**Finding the biaxial strain in its plane at which ReWMo2S8 (single layer) reaches a target film height**

For ReWMo2S8 (single layer), we look for the biaxial strain in its plane that brings the film height to 3.155 Å, allowing a deviation of 0.006 Å, and we do so by running PET-OMAD-S calculations in UPET 0.3.1. We should keep in mind that runs are possible only at -2.4, -1.2, 0, +1.2 and +2.4 %.

The search opens with a run at -1.2 %, which gives 3.182 Å. This is too high, and a single run does not tell us which way to move, so we make a second run at 0 %. It gives 3.156 Å. That falls within the tolerance, so no further runs are needed, and the search is complete after two runs.